We look for the strain along [010] under uniaxial stress at which the volume per atom of Al3Ga3As2P4 (Pmm2) equals 21.70 Å³, allowing a tolerance of 0.02 Å³. The answer comes from calculations with SevenNet-l3i5 in SevenNet. For this question, results exist at -1, 0, +1 and +2 % only.

We begin at 0 %, where the calculation gives 21.66 Å³. The value so far is too low. Since stretching a crystal usually gives it more volume, the next setting to try is +1 %, which gives 21.76 Å³. The target of 21.70 Å³ lies between the results for 0 % and +1 %, which are neighbouring settings, but neither result is within the tolerance. The closer of the two is 0 %, at 21.66 Å³. A straight line between the two results reaches the target at about +0.4 %.